The task is to find, among 13 films that contain lutetium, one whose ionisation energy equals 5.709 eV within 0.200 eV. Each candidate is calculated in turn with VASP at the PBEsol level.

The band gap of each candidate is known from earlier calculations and is listed in the following table.

```
candidate         crystal structure    film  band gap (eV)
LaLuO3(11-20)                  P3m1   7.5 Å          2.830
LuAgSe2(001)             P2_12_12_1  20.1 Å          1.000
LuInO3(0001)                    R-3   9.8 Å          2.145
LuNiP(110)             half-Heusler   4.1 Å          0.164
Lu2S3(0001)                    R-3c   9.0 Å          2.323
LuZnCuAs2(11-20)               P3m1   8.1 Å          0.507
LaLuY2O6(11-20)                P3m1   5.5 Å          2.699
NaLuS2(11-20)                  R-3m   3.9 Å          3.029
Lu2O3(0001)                   P-3m1   5.7 Å          3.272
LuGaO3(001)                    C2/m  11.9 Å          1.628
LuF3(10-10)                   P-3m1  10.1 Å          6.324
CsLuS2(11-20)              P6_3/mmc   7.9 Å          2.508
LuTaO4(010)                    P2/c  16.2 Å          4.032
```

The choice is guided by earlier results for films that contain lutetium, in which the ionisation energy is mostly higher where the band gap is larger.

A first calculation is made for Lu2S3(0001), giving 7.026 eV.

The value exceeds the target. Next, LuAgSe2(001) is chosen for its smaller band gap (1.000 eV), and 5.764 eV is obtained.

The search is ended here, since this crystal is the one sought. It was found after two runs.